At which biaxial strain in the (0001) plane does the density of ZrB2 (P6/mmm) reach 6.424 g/cm³, within 0.020 g/cm³? Calculations with AM05 in ABINIT answer this. Sampling is restricted to -3.6, -2.4, -1.2 and 0 %, with nothing in between.

First run: −3.6 %, giving 6.547 g/cm³. So far the result is too high. Because stretching a crystal usually lowers its density, the search turns to −1.2 %. The run there gives 6.323 g/cm³.

From the last two results, a straight line suggests roughly −2.3 %. The nearest choice is −2.4 %, which gives 6.433 g/cm³. The target of 6.424 g/cm³ is met within the tolerance, and the search is complete after three runs.